Screening crystals of three elements by minimum direct gap

This search looked for a minimum direct gap of 5.409 eV, within 0.070 eV, among 14 crystals of three elements. The minimum direct gap was computed candidate by candidate with SCAN in GPAW. The calculations used structures relaxed beforehand with r2SCAN+D3(BJ). Each candidate's mean atomic mass was available in advance and is tabulated here.

| candidate | mean atomic mass (u) |
|---|---|
| WTeS (R3m) | 114 |
| GaIn3Te4 (Pm) | 116 |
| Ga2TeSe (P6_3mc) | 87 |
| SnPbI6 (R3) | 136 |
| W4Se3S5 (Pm) | 94 |
| ScInS3 (P3m1) | 51 |
| GaInS2 (R3m) | 62 |
| MgH2O2 (P-3m1) | 12 |
| Sn3Se4S2 (P-3m1) | 82 |
| Al2SeS (Cm) | 41 |
| GaTeCl (Pnnm) | 78 |
| W4Se7S (Cm) | 110 |
| ScInSe3 (P3m1) | 79 |
| Mo2SeS3 (Pm) | 61 |

Earlier results for crystals of three elements showed that those with a higher mean atomic mass mostly had a smaller minimum direct gap. This trend guided the choice of candidates.

The first candidate was W4Se7S, with a calculated minimum direct gap of 1.534 eV. Below target, so the search moved to a lower mean atomic mass: MgH2O2 (12 u) gave 5.374 eV. With this result inside the tolerance, the crystal was identified and no further candidates were examined. The search used two runs.